Value of strain along [11-20] under uniaxial stress giving a required band gap for WMoTe3S (P3m1)

Sought: the strain along [11-20] under uniaxial stress at which WMoTe3S (P3m1) has a band gap of 0.375 eV, within 0.007 eV. Calculated with rev-vdW-DF2 in VASP. Calculations can be run at -2, -1, 0, +1 and +2 % only.

Starting at 0 % gives 0.439 eV. Too high. With one run the direction is unknown, so a second run is made at -1 %: 0.445 eV. Moving the other way, to +1 %, gives 0.371 eV. The result is within the tolerance, and the search stops. Interpolation between the runs puts exactly 0.375 eV at about +0.94 %.